This search covers 12 crystals that contain tin and looks for a band gap of 1.512 eV within 0.070 eV, using revPBE as implemented in GPAW for one candidate after another. Keep in mind that the geometries were taken from a PBE relaxation done beforehand. The candidates and their known mean atomic mass are listed in the table below.

```
candidate           mean atomic mass (u)
Cs2SnPbI6 (P4/mmm)                 135.3
AuSn4 (Ccce)                       134.4
Cd3Sn3Se5S (P3m1)                   93.4
SiGeSn2O8 (Pmmm)                    38.8
Ag5PdSn2 (Pmm2)                    110.4
SnPbSeS (Pmm2)                     109.2
SnSiO4 (Cmmm)                       35.1
Ag2SnPbS4 (C2/m)                    83.7
Ba3HfSn2O9 (Cmmm)                   64.8
Cd2SnO4 (Imma)                      58.2
Ba2TiSnO6 (P4mm)                    53.7
Si7SnC8 (Pm)                        25.7
```

Earlier results for crystals that contain tin show that those with a higher mean atomic mass mostly have a smaller band gap. We use this to guide the choice among the candidates.

We start with Cd2SnO4, which gives 0.306 eV.

Below target, so we go to Si7SnC8, whose mean atomic mass is lower at 25.7 u. Result: 1.512 eV.

This is close enough to the target of 1.512 eV, and the search ends with this crystal after two runs.